Crystals of space group Im-3m: search for a given density

We searched 11 crystals of space group Im-3m for one with a density of 8.0 g/cm³ (within 0.3 g/cm³). Candidates were calculated one after another with r2SCAN in GPAW 26.7.0. For each candidate, the mean atomic mass was known beforehand:

```json
[
  {"candidate": "Ir3Ge7", "mean atomic mass (u)": 109},
  {"candidate": "YBi3Cl12", "mean atomic mass (u)": 71},
  {"candidate": "Ag4Pt", "mean atomic mass (u)": 125},
  {"candidate": "Si3Bi", "mean atomic mass (u)": 73},
  {"candidate": "TiNb3Al12", "mean atomic mass (u)": 41},
  {"candidate": "Ga7Pd3", "mean atomic mass (u)": 81},
  {"candidate": "Cs3KAu4", "mean atomic mass (u)": 153},
  {"candidate": "Ga4NiIr3", "mean atomic mass (u)": 114},
  {"candidate": "CrGa4", "mean atomic mass (u)": 66},
  {"candidate": "Ga4Cu", "mean atomic mass (u)": 68},
  {"candidate": "Ca3Au8", "mean atomic mass (u)": 154}
]
```

We used a trend from earlier results for crystals of space group Im-3m: those with a higher mean atomic mass mostly have a higher density. A first calculation for YBi3Cl12 gave 3.1 g/cm³. The result fell short of the target, so we went to Ga4NiIr3, whose mean atomic mass of 114 u is higher. It gave 14.0 g/cm³. Following a straight line through the last two points, we aimed for a mean atomic mass of about 90 u. The nearest remaining crystal, Ga7Pd3 at 81 u, gave 7.9 g/cm³. This crystal met 8.0 g/cm³, which ended the search after three runs.